Among 13 crystals that contain ruthenium, we look for one whose density comes to 10.11 g/cm³, allowing 0.20 g/cm³. The density is obtained with PW91 in VASP 6.6.1, candidate by candidate. Already available for all candidates is the mean atomic mass, listed in the following table.

| candidate | mean atomic mass (u) |
|---|---|
| RuSi2 (fluorite) | 52 |
| Al4NiRhRu2 (R-3m) | 59 |
| ZrRuSi2 (Pmc2_1) | 62 |
| HfTiRuN3 (P3m1) | 62 |
| LaRu2Si2 (I4/mmm) | 79 |
| TiRu (CsCl type) | 74 |
| BaCaRu2O6 (Fm-3m) | 48 |
| CaRuO3 (cubic perovskite) | 38 |
| Sr2LaRuO6 (R-3) | 51 |
| AlCu2Ru (Heusler) | 64 |
| AgRhRu2 (P3m1) | 103 |
| AlRu3 (Fm-3m) | 83 |
| GaRu (CsCl type) | 85 |

In the search that follows, one guide is the trend seen earlier for crystals that contain ruthenium: where the mean atomic mass is higher, the density is mostly higher as well. Calculated first, AlRu3 has a density of 9.73 g/cm³. This is too low, so a crystal with a higher mean atomic mass comes next: GaRu, with 85 u. It gives 10.17 g/cm³. Here the target of 10.11 g/cm³ is met, and the crystal in question has been found after two runs.